The search covers 11 crystals of three elements, with the goal of an elastic constant C11 of 538 GPa to within 20 GPa. Candidates are calculated one by one with PET-MAD-S 1.6 as implemented in UPET.

Values of the volume per atom for the candidates are known from earlier calculations and are collected below.

```
candidate	structure	volume per atom (Å³)
AlGa2N3	P-3m1	9.0
Hf3Si3N8	R-3m	10.7
Mg3BN3	P4/mmm	10.7
CdHg2S3	P3m1	25.9
Ba2MgBr6	P-3m1	34.2
Al5AsP4	R3m	21.0
Zn5TeS4	R3m	21.2
BaLu2Ti	P-6m2	29.0
NbMo2N3	P-3m1	10.3
AgHF2	R-3m	13.8
AlGaMo6	Pm-3	15.2
```

Earlier results for crystals of three elements indicate that the volume per atom and the elastic constant C11 mostly move in opposite directions. Candidates with a larger volume per atom are therefore expected to have a lower elastic constant C11. The calculation for CdHg2S3, the first candidate, gives 78 GPa. Because the last result is too low, the search moves to a crystal with a smaller volume per atom, namely AlGa2N3 (9.0 Å³). The result is 538 GPa. Since this result is within the tolerance of the target value, the search among the candidates is complete.